The task is to find the shear strain between [010] and [100] at which Sc2TaNbO8 (P2) has an effective electron mass of 2.184 mₑ, within 0.010 mₑ. I use r2SCAN calculations in GPAW 26.7.0 for it. The available runs cover 0, +2.25, +4.5 and +6.75 %, with nothing in between.

My first run is at 0 %. It gives 2.068 mₑ. A value below the target came from the very first run, which used an extreme setting. Only the settings on the opposite side are left, and +4.5 % is tried next, giving 2.183 mₑ. It falls within the tolerance, which ends the search after two runs.